Goal: find the pressure at which the minimum direct gap of CdGeSn2O4 (Cm) reaches 0.80 eV, within 0.01 eV. Calculations with optB88-vdW in CP2K. Only 0, 1.5, 3 and 4.5 GPa are open for calculation.

The first calculation, at 0 GPa, returns 0.75 eV. Run one sat at the edge of the available settings and came out too low. With one side left to search, 3 GPa is next. Result: 0.84 eV. Drawing a line through the last two results gives about 1.7 GPa. At 1.5 GPa the result is 0.80 eV. That meets the target of 0.80 eV within tolerance. Search closed after three runs.